Aim of this series: the pressure giving CeRuPO (P4/nmm) a lattice parameter c of 7.70 Å within 0.03 Å, found from runs with PBEsol in GPAW 26.7.0. We could run the calculations at 0, 5, 10, 15 and 20 GPa, and at no other settings.

Started at 15 GPa. Result: 7.44 Å.

Result too low. Because pressure usually shortens the lattice parameters, the search moved to 10 GPa, which returned 7.56 Å.

The last two results, joined by a straight line, put the target near 4.2 GPa. The next run was at 5 GPa, the closest available, and gave 7.71 Å.

The search ended here, since the result was inside the tolerance. Total: three runs.